### A search among point defects in crystals that contain nitrogen for a prescribed defect formation energy

From a pool of 9 point defects in crystals that contain nitrogen, one candidate at a time is calculated with PET-OMAD-S in UPET, with the goal of finding a defect formation energy of -2.0 eV to within 0.2 eV. For each candidate, the outward shift of the neighbours is already available from earlier calculations and is reported below.

```
candidate  crystal structure                                      defect  mean outward shift of neighbours (Å)
Y2Sc3N5                 R-3m  Sc vacancy (site 2 of 2), cell of 39 atoms                                 0.144
VWN2                    Imm2                 W vacancy, cell of 31 atoms                                 0.059
Hf3TiN4               I4/mmm                Ti vacancy, cell of 31 atoms                                 0.086
TiTaNbN3                 P-6         Ta-on-Ti antisite, cell of 36 atoms                                 0.009
TaMoN2                 P-6m2                Mo vacancy, cell of 35 atoms                                 0.051
Y2AlInN4                 R3m         Al-on-In antisite, cell of 32 atoms                                -0.117
NbN                NiAs type                 N vacancy, cell of 35 atoms                                -0.016
ZrHfN2                 P-6m2                Zr vacancy, cell of 35 atoms                                 0.100
TaNb3N4                 Pmm2  Nb vacancy (site 1 of 3), cell of 31 atoms                                 0.062
```

For point defects in crystals that contain nitrogen, earlier data suggest that the defect formation energy is mostly higher where the outward shift of the neighbours is larger, which is used to direct the search.

For the first candidate, the N vacancy in NbN, the calculated defect formation energy is 2.4 eV. Since the result lies above the target, the next candidate should have a smaller outward shift of the neighbours. The choice is the Al-on-In antisite in Y2AlInN4 (-0.117 Å), giving -2.1 eV. The target is reproduced within the tolerance, and this crystal is accordingly selected.